The task: find which of 11 crystals of space group P4/mmm reaches a longitudinal speed of sound of 7.0 km/s, within 0.1 km/s, calculating one candidate at a time with PET-OMat-S in UPET 0.3.1. Known values of mean atomic mass for the candidates:

| candidate | mean atomic mass (u) |
|---|---|
| AlCu2W | 84 |
| Ti2CuW | 86 |
| Zn2AuRe | 128 |
| Fe3Co4Pt | 75 |
| MgPbS2 | 74 |
| HfTaC2 | 96 |
| TiTaIr2 | 153 |
| CdSnTeS | 98 |
| Ti4Co4NiRu | 59 |
| TiAl5Rh | 41 |
| Zr2HfTiN4 | 58 |

For crystals of space group P4/mmm, earlier results link a higher mean atomic mass to lower values of longitudinal speed of sound in most cases, which guides the choice of candidate.

The search starts with HfTaC2: 6.3 km/s. The value is too low, so Fe3Co4Pt is tried next for its lower mean atomic mass of 75 u. It gives 5.2 km/s. Against the rule of thumb, Fe3Co4Pt moved the result away from the target. The mean atomic mass alone does not decide, and the search continues. With the result too low, TiAl5Rh came next because of its lower mean atomic mass (41 u). It gave 7.0 km/s. This crystal is the one looked for, found after three runs.